Task: among 13 films that contain selenium, find one with an electron affinity of 3.547 eV ± 0.040 eV. Candidates are calculated one by one with PBEsol in Quantum ESPRESSO.

From earlier calculations, the band gap is available for every candidate. These values are tabulated below.

```
candidate	crystal structure	film	band gap (eV)
HgSe(110)	zinc blende	13.1 Å	0.2
BiSeCl(001)	Pnma	15.0 Å	1.6
SnPb4Se3S2(11-20)	R-3m	6.4 Å	0.2
Mg3Hg2SeS4(11-20)	R3m	8.2 Å	1.5
Zn2HgSeS2(100)	Imm2	3.9 Å	2.0
Zn4SeS3(010)	Cm	7.7 Å	2.5
Hg3Te2Se(11-20)	P3m1	4.5 Å	1.2
ZnCdHgSe3(11-20)	P3m1	6.3 Å	1.2
Cd2TeSe(100)	P4/nmm	4.2 Å	0.5
MgZnSeS(11-20)	P3m1	6.0 Å	2.7
Ag8SeO3(111)	–	11 Å, Se at the surface	0.6
Sn2PbSe2S(10-10)	P-3m1	7.3 Å	0.5
Cd5Se2S3(11-20)	R3m	4.2 Å	2.0
```

Previous results show that, for films that contain selenium, the band gaps and electron affinities mostly move in opposite directions: a larger band gap goes with a smaller electron affinity. The choice was made accordingly. First run, HgSe(110): electron affinity 5.016 eV. The value exceeds the target. A larger band gap is chosen, that of MgZnSeS(11-20) (2.7 eV), giving 3.383 eV. A straight line through the last two results puts the target at a band gap of about 2.4 eV. Of those left, Zn4SeS3(010) comes nearest (2.5 eV) and gives 3.546 eV. With this result the search ends, since this crystal is the one being looked for.